The question is at which biaxial strain in the (010) plane the mean nearest-neighbour distance of ScNbSn4 (F222) reaches 2.9332 Å, within 0.0040 Å. Calculations with PBEsol in GPAW answer it. Calculations are available only at 0, +1, +2 and +3 %, so the answer must be chosen from these settings.

The search begins at 0 % with a value of 2.9057 Å.

It is known that stretching a crystal usually moves its atoms apart. The present value is too low, so the search moves to +1 % and obtains 2.9318 Å.

With this result inside the tolerance, the search stops.